The aim is to find which of 11 crystals that contain cadmium has a formation energy of −1.632 eV/atom, to within 0.060 eV/atom. The formation energy is calculated for one candidate at a time with PBEsol in VASP 6.6.1.

The candidates are listed below with their mean atomic mass, which is already known.

```
candidate     structure  mean atomic mass (u)
CaY4CdSe8         F-43m                 81.42
EuCd2Ag3           Cmmm                116.73
Cd2MoSiO6         Fm-3m                 44.48
ZnCd2Se3          I-4m2                 87.85
Y2CdSe4          spinel                 86.59
Cd2SiGeN4          P2_1                 47.70
CdGeBiP             R3m                106.25
Al3CdPd2           Fmm2                 67.70
Cd2WGeO6             R3                 57.73
ZnCd6HgSe8           P1                 98.26
Cd3Ag2Au3Pd4      P-3m1                130.80
```

For crystals that contain cadmium, previous results suggest that the formation energy is mostly higher when the mean atomic mass is higher, and the candidates are chosen with this in mind.

1. EuCd2Ag3 is tried first and gives −0.222 eV/atom.
2. This is too high, so a crystal with a lower mean atomic mass is tried next: Cd2WGeO6, whose mean atomic mass is 57.73 u. It gives −1.539 eV/atom.
3. Drawing a straight line through the two latest results gives a mean atomic mass of about 53.56 u. Cd2SiGeN4, with 47.70 u, is the nearest of those remaining and gives −0.393 eV/atom.
4. Cd2SiGeN4 goes against the expected trend, moving the result away from the target. Other factors besides the mean atomic mass must matter. As the result is too high, the search moves to a lower mean atomic mass, choosing Cd2MoSiO6 (44.48 u). This gives −1.664 eV/atom.

Cd2MoSiO6 meets the target with −1.664 eV/atom, after four runs.